The share of S replaced by Te that gives ZnS (zinc blende) a chosen mean nearest-neighbour distance

Calculations with PBEsol, run in VASP, were used to find the share of S replaced by Te that brings the mean nearest-neighbour distance of ZnS (zinc blende) to 2.4635 Å, allowing a deviation of 0.0200 Å. For this question the available runs cover 0, 25, 50, 75 and 100 % only.

A first calculation at 0 % returns 2.3201 Å. The opening run sat at the end of the available range and fell short of the target. Only one direction is left to try, so 25 % follows, with a result of 2.3785 Å.

A straight line through the last two runs reaches the target at about 61 %. The nearest available setting is 50 %, which gives 2.4279 Å. A linear estimate from the last two results puts the target near 68 %, so the next run is at 75 %, the closest setting available, and gives 2.4706 Å. This result lies within the tolerance, and the search ends.